Calculations with PBE in GPAW, one candidate at a time, should find which of 8 films that contain fluorine has an ionisation energy of 5.4 eV within 0.1 eV.

We know the band gap of each candidate from earlier calculations, and the table shows these values.

```
candidate	crystal structure	film	band gap (eV)
NaF(001)	rock salt	11.7 Å	5.66
KCaCO3F(11-20)	P-6m2	12.9 Å	3.94
CsNaF2(11-20)	R-3m	7.6 Å	4.68
LuF3(0001)	P-3c1	3.4 Å	5.83
Cs2CdF4(001)	I4/mmm	7.4 Å	3.96
Rb3B3H8F4(001)	–	10 Å, F at the surface	5.25
CsKY2F8(11-20)	–	8 Å, Cs at the surface	6.35
SnF2(001)	P4_12_12	10.7 Å	3.27
```

Among films that contain fluorine, a larger band gap mostly goes with a higher ionisation energy, as earlier results show. The search uses this to choose its candidates. A first calculation for LuF3(0001) yields 8.5 eV. The result lies above the target. We therefore turn to SnF2(001), whose band gap of 3.27 eV is smaller, and obtain 5.3 eV. The crystal thus fulfils the condition, and the search ends after two runs.